# Finding the biaxial strain in the (110) plane for a target density in BaSr2Nb3O9 (P4/mmm)

At which biaxial strain in the (110) plane does the density of BaSr2Nb3O9 (P4/mmm) come to 5.84 g/cm³, within 0.01 g/cm³? This is answered with calculations in SIESTA, using PBE. We can run calculations at the following settings only: 0, +0.8, +1.6 and +2.4 %.

We begin with a run at 0 %. This gives 5.95 g/cm³. The current value is too high. From physics, stretching a crystal usually lowers its density. The search therefore moves to +1.6 %. This run gives 5.84 g/cm³. The result lies within the tolerance. The search took two runs in total.